Target: a maximum zone-centre phonon frequency without LO shift of 252.37 cm⁻¹, within 20.00 cm⁻¹, for one of 10 crystals of space group P3m1. Calculations are done one at a time with PBEsol in Quantum ESPRESSO. Known bulk modulus values for the candidates, from earlier calculations:

```
candidate	bulk modulus (GPa)
GaInBP3	87.39
Hg2SeS	54.91
Si3PbC4	180.38
AlInAsP	69.43
YAgS2	72.80
AlGaBP3	99.00
Al2PN	116.77
YAlN2	138.20
MgZn5Se6	60.86
TiWN	275.33
```

Guide for the choice: in earlier results for crystals of space group P3m1, bulk modulus and maximum zone-centre phonon frequency without LO shift mostly rise together.

For Al2PN, taken first, the maximum zone-centre phonon frequency without LO shift is 642.23 cm⁻¹. The result is above target. Next comes Hg2SeS, whose bulk modulus is lower at 54.91 GPa, and it gives 242.47 cm⁻¹. Match found. The search ends with this crystal.